Find, among 14 crystals of space group Cmmm, one with a maximum zone-centre phonon frequency without LO shift of 340.15 cm⁻¹ within 20.00 cm⁻¹. Each candidate is calculated in turn with MACE-MPA-0 in MACE. Start from mean nearest-neighbour distance, known for each candidate from earlier calculations.

| candidate | mean nearest-neighbour distance (Å) |
|---|---|
| Hf3TiGe4 | 2.649 |
| BaSr2Hf3O9 | 2.241 |
| Ni3RuSi8 | 2.369 |
| SnSiO4 | 1.853 |
| HfTiS2O2 | 2.189 |
| Re2MoO9 | 1.897 |
| ScTi3O4 | 2.167 |
| LaZnNiSi | 2.560 |
| Zr2TiSiO8 | 1.901 |
| BaSr2Zr3O9 | 2.265 |
| BaSr2Ti3O9 | 2.139 |
| LuNbO4 | 2.040 |
| ZrHf2N | 2.234 |
| Al6Ni5Cu | 2.488 |

Earlier results for crystals of space group Cmmm show mean nearest-neighbour distance and maximum zone-centre phonon frequency without LO shift mostly moving in opposite directions: a larger mean nearest-neighbour distance, a lower maximum zone-centre phonon frequency without LO shift. The next candidate is chosen accordingly. We start with ScTi3O4: 410.32 cm⁻¹. The result is above the target, so we move to a larger mean nearest-neighbour distance and take BaSr2Hf3O9, at 2.241 Å. Result: 792.38 cm⁻¹. The value for BaSr2Hf3O9 is further off than before, against the rule of thumb. Mean nearest-neighbour distance is not all that matters, and the search continues. To bring the value down, we choose a larger mean nearest-neighbour distance. Hf3TiGe4 has 2.649 Å and gives 217.28 cm⁻¹. Linear estimate from the last two results: a mean nearest-neighbour distance of about 2.562 Å. The closest remaining candidate is LaZnNiSi, at 2.560 Å. It gives 310.72 cm⁻¹. A linear estimate places the target at about 2.532 Å in mean nearest-neighbour distance. Of the remaining crystals, Al6Ni5Cu (2.488 Å) is nearest. Result: 344.36 cm⁻¹. This is the one looked for. It agrees with 340.15 cm⁻¹ within the tolerance.